Of 12 crystals with the half-Heusler structure, the aim was to identify one with a density of 4.9 g/cm³, to within 0.2 g/cm³. The density was obtained with r2SCAN+SOC in the unnamed code, candidate by candidate. The table below gives the mean atomic mass of every candidate, which was known beforehand.

```json
[
  {"candidate": "TaRuSb", "mean atomic mass (u)": 135},
  {"candidate": "NbRuSb", "mean atomic mass (u)": 105},
  {"candidate": "MgAuSn", "mean atomic mass (u)": 113},
  {"candidate": "VRuSb", "mean atomic mass (u)": 91},
  {"candidate": "MgAgSn", "mean atomic mass (u)": 84},
  {"candidate": "MgZnSn", "mean atomic mass (u)": 69},
  {"candidate": "YPtSb", "mean atomic mass (u)": 135},
  {"candidate": "AlInC", "mean atomic mass (u)": 51},
  {"candidate": "ZnAlC", "mean atomic mass (u)": 35},
  {"candidate": "MgCuSn", "mean atomic mass (u)": 69},
  {"candidate": "TiPdGe", "mean atomic mass (u)": 76},
  {"candidate": "TiPtGe", "mean atomic mass (u)": 105}
]
```

Previous results for crystals with the half-Heusler structure indicated that the mean atomic mass and the density mostly rose together, with a higher mean atomic mass usually meaning a higher density. This informed the selection. Starting with YPtSb, the density was found to be 9.5 g/cm³. The value exceeded the target, and MgZnSn, whose mean atomic mass of 69 u was lower, was calculated next. It gave 5.3 g/cm³. To bring the value down, the search moved to a lower mean atomic mass: AlInC, with 51 u, gave 5.2 g/cm³. Since the result was too high, the next candidate was chosen with a lower mean atomic mass. This was ZnAlC (35 u), which gave 4.8 g/cm³. This was the crystal that had been sought, and the search ended there.